**Strain along [0001] under uniaxial stress as a handle on the volume per atom of NbMoN2 (P-3m1)**

We look for the strain along [0001] under uniaxial stress that gives NbMoN2 (P-3m1) a volume per atom of 10.64 Å³, within 0.01 Å³, using MACE-MPA-0 calculations in MACE. Runs can only be set up at the following settings: 0, +1, +2 and +3 %.

Starting at +1 %, the result is 10.51 Å³.

So far the result is too low, and it is known that stretching a crystal usually gives it more volume. The search therefore continues with +3 % and obtains 10.64 Å³.

That is close enough to 10.64 Å³ to lie within the tolerance, so the search stops after two runs.